Which biaxial strain in the (001) plane brings the mean nearest-neighbour distance of Al2GaP3 (Cc) to 2.3670 Å, within 0.0003 Å, was established by successive PBEsol calculations with VASP. Only the settings -1.5, 0, +1.5 and +3 % can be examined, as the runs are restricted to these values.

The value obtained at -1.5 %, the starting point, is 2.3404 Å. Because stretching a crystal usually moves its atoms apart, a result that is too low points to the side of the range where +1.5 % lies, and the run at that setting gave 2.3664 Å.

A further step in the same direction, to +3 %, yields 2.3679 Å. The search ended without a suitable setting. The target of 2.3670 Å lies between the results for the neighbouring settings +1.5 % and +3 %, but neither comes within the tolerance. The closer of the two is +1.5 %, with 2.3664 Å, and a straight line between the two results reaches the target at about +2.1 %.